**Screening crystals that contain iodine to match a target band gap**

Which of 9 crystals that contain iodine had a band gap of 2.232 eV, within 0.090 eV? To find out, we calculated the band gap of one candidate at a time, using LDA in ABINIT. The structures used here came from an earlier relaxation with PBE. The table below lists the mean atomic mass of each candidate, which was already known before the search.

```
candidate            mean atomic mass (u)
CsInI2 (P-3m1)                        125
KLiHI (P4mm)                           43
CsNaI2 (P-3m1)                        102
Cs2HfI6 (Fm-3m)                       134
In2Tl2IBr2Cl (P4mm)                   120
CsLiI2 (P-3m1)                         98
CsKI2 (P-3m1)                         106
Cs2TeI6 (Fm-3m)                       128
Cs2PtI6 (Fm-3m)                       136
```

Our choice was guided by earlier results for crystals that contain iodine. In those, a higher mean atomic mass had mostly come with a smaller band gap.

We began with KLiHI and obtained a band gap of 3.602 eV. Too high. We moved to a crystal with a higher mean atomic mass and chose CsLiI2, at 98 u. Its result was 3.187 eV. We were above the target. Following the rule of thumb, we tried CsInI2, whose mean atomic mass of 125 u is higher. The result was 2.175 eV. Since this matched the target of 2.232 eV closely enough, we had found the crystal we wanted.